**Volume per atom of Hf3Al3C5 (P6_3/mmc) as a function of pressure**

This section determines the pressure at which Hf3Al3C5 (P6_3/mmc) has a volume per atom of 11.66 Å³, within 0.02 Å³, using SevenNet-0 in SevenNet 0.13.0. Runs are restricted to 0, 2, 4 and 6 GPa, and no intermediate settings can be computed.

At 2 GPa, the first run gives 11.88 Å³. So far the value is too high. Since pressure lowers the volume per atom, the next setting lies on the side that corrects this, and 6 GPa gives 11.66 Å³. With this, the search is complete after two runs.